Identifying a crystal with a prescribed band gap among crystals of three elements

To find a crystal among 17 crystals of three elements whose band gap equals 2.3 eV within 0.1 eV, we calculated the band gap candidate by candidate using HSE06+D3(BJ) in VASP. Prior to these calculations, the crystal structures were relaxed with r2SCAN+D3(BJ).

Each candidate's mean atomic mass was known beforehand and is given in the table below.

```
candidate         mean atomic mass (u)
SnSeS (Pc)                        76.6
Pt2SeS3 (P-3m1)                   94.2
H16Se2C11 (P-1)                   10.6
AlInSe2 (Cm)                      74.9
CuGeO3 (Pmma)                     36.8
ZrTiSe4 (P2/m)                    75.8
W3SeS5 (Cm)                       87.9
H16C11S2 (P-1)                     7.3
MoSeS (P-6m2)                     69.0
Zn2In2S5 (R3m)                    57.9
Hg2SeS (P2_1/m)                  128.1
SnTeSe (P2_1/m)                  108.4
Ga2In4Se9 (C2/m)                  87.3
NbMoSe4 (P-3m1)                   84.1
ZrHfS4 (P-3m1)                    66.3
SnTeSe (P3m1)                    108.4
HfTaSe4 (P-3m1)                  112.6
```

The choice of candidates was guided by earlier results for crystals of three elements, in which a higher mean atomic mass mostly goes together with a smaller band gap. For the first candidate, Ga2In4Se9, we obtain a band gap of 1.3 eV. As the value lies below the target, the search continued with Zn2In2S5, which has a lower mean atomic mass of 57.9 u and gives 0.9 eV. Unexpectedly in light of the rule of thumb, Zn2In2S5 brings the value further from the target, implying that more than the mean atomic mass is involved. We then continued the search. As the value lies below the target, the search continued with H16Se2C11, which has a lower mean atomic mass of 10.6 u and gives 2.3 eV. Its value matches the target of 2.3 eV within the tolerance, so this is the crystal that was sought.